For Zn2Hg2SeS3 (Pmm2), the strain along [100] under uniaxial stress is varied until the calculated transverse strain equals 0.436 % within 0.050 %. All runs use Stillinger-Weber in LAMMPS. Calculations are available only at the following settings: -1.6, -0.8, +0.8 and +1.6 %.

The first run, at +1.6 %, gives -0.514 %. The value so far is too low. Since a crystal that is stretched in one direction usually shrinks across it, the next run uses +0.8 %, which gives -0.254 %. A straight line through the last two runs reaches the target at about -1.32 %. The nearest available setting is -1.6 %, which gives 0.531 %. With the target enclosed by the values at -1.6 % and +0.8 %, the search continues at -0.8 %, which yields 0.266 %. The target of 0.436 % lies between the results for the neighbouring settings -1.6 % and -0.8 %, but neither result is within the tolerance. The closest is -1.6 %, with 0.531 %. A straight line between the two results reaches the target at about -1.31 %.